# Finding the share of Zn replaced by Cd that gives Zn4SeS3 (Cm) the formation energy we want

For Zn4SeS3 (Cm), we look for the share of Zn replaced by Cd that brings the formation energy to -0.7678 eV/atom, within 0.0080 eV/atom. Each run uses PBEsol in VASP 6.6.1. The settings we can actually compute are 0, 25, 50, 75 and 100 %, and that is the full list.

Our first try is at 75 %, and it comes out at -0.6274 eV/atom.

We need a lower value but can't tell the direction from one run, so we check 50 %. It gives -0.6569 eV/atom.

That step goes the right way but not far enough, so we push on to 25 %, which gives -0.7070 eV/atom.

We're heading the right way and need to go further, so we run 0 % and get -0.7664 eV/atom.

That is within the tolerance, so we stop here after four runs.